Among 8 crystals that contain indium, we look for one with a band gap of 0.558 eV within 0.070 eV, calculating the band gap with PW91 in FLEUR MaX-R8.1 for one candidate at a time. For the structures, we rely on a prior relaxation with PBEsol. We start from the known mean atomic mass of the candidates, listed below.

| candidate | structure | mean atomic mass (u) |
|---|---|---|
| Na3In2F5 | I4/mmm | 39.4 |
| In2Cu | I4/mcm | 97.7 |
| InAgS2 | R-3m | 71.7 |
| AlInCu2O4 | P-3m1 | 41.6 |
| AlIn2Sb3 | I-4m2 | 103.7 |
| NbInNi2 | P4/mmm | 81.3 |
| Sc3GaIn2N6 | P3m1 | 43.2 |
| Li2GaInO4 | P2/m | 32.8 |

For crystals that contain indium, earlier results link a higher mean atomic mass to a mostly smaller band gap, and the search relies on this link. Our first calculation, for Na3In2F5, gives a band gap of 1.760 eV. The result is too high. A higher mean atomic mass points to InAgS2, with 71.7 u, and the calculation gives 0.000 eV. The result is too low. A lower mean atomic mass points to Sc3GaIn2N6, with 43.2 u, and the calculation gives 1.003 eV. None of the untried candidates has a mean atomic mass between 43.2 u and 71.7 u, the range in which the results so far and the search rule place the wanted crystal. The search therefore ends after three runs without finding it. The closest value belongs to Sc3GaIn2N6, at 1.003 eV.